The task is to pick, from 13 crystals of 5 elements, a crystal whose volume per atom is 30.1 Å³, within 0.7 Å³. The volume per atom is computed with PBEsol in VASP 6.6.1, one candidate after another.

Each candidate's mean atomic mass is known beforehand and shown below.

```json
[
  {"candidate": "AlGaIn2SbAs3", "structure": "Cm", "mean atomic mass (u)": 84.11},
  {"candidate": "SrTiSnPbO6", "structure": "Pmmm", "mean atomic mass (u)": 55.74},
  {"candidate": "Mg2Ag4Ge2Te7S", "structure": "P1", "mean atomic mass (u)": 96.91},
  {"candidate": "Co2NiPtSi2Ge2", "structure": "P4mm", "mean atomic mass (u)": 71.63},
  {"candidate": "NaLiLa2Ti4O12", "structure": "I4/mmm", "mean atomic mass (u)": 34.56},
  {"candidate": "ZnCu2SnTe3S", "structure": "P1", "mean atomic mass (u)": 90.76},
  {"candidate": "Cd2Ag4GeSnS8", "structure": "Pm", "mean atomic mass (u)": 69.01},
  {"candidate": "Mg5PbTeSe4S", "structure": "Cm", "mean atomic mass (u)": 67.02},
  {"candidate": "Si3GeP4SeO", "structure": "P1", "mean atomic mass (u)": 37.58},
  {"candidate": "ZnGa2In2CdO8", "structure": "Pm", "mean atomic mass (u)": 48.20},
  {"candidate": "MgZn2CdSi2O8", "structure": "C2", "mean atomic mass (u)": 32.26},
  {"candidate": "Zn4Si2GeSnO12", "structure": "R3", "mean atomic mass (u)": 35.05},
  {"candidate": "Mg7CdTe2Se2S4", "structure": "Pm", "mean atomic mass (u)": 51.50}
]
```

To choose the next candidate, it helps that for crystals of 5 elements a higher mean atomic mass has mostly gone with a larger volume per atom in earlier results.

The first candidate is MgZn2CdSi2O8, with a volume per atom of 12.0 Å³. That is too low, so the next candidate should have a higher mean atomic mass: AlGaIn2SbAs3, with 84.11 u. It gives 27.0 Å³. Fitting a straight line to the last two results suggests a mean atomic mass of about 94.83 u. Among the remaining candidates, Mg2Ag4Ge2Te7S (96.91 u) is nearest, and it gives 29.6 Å³. This crystal matches the target within tolerance, which ends the search.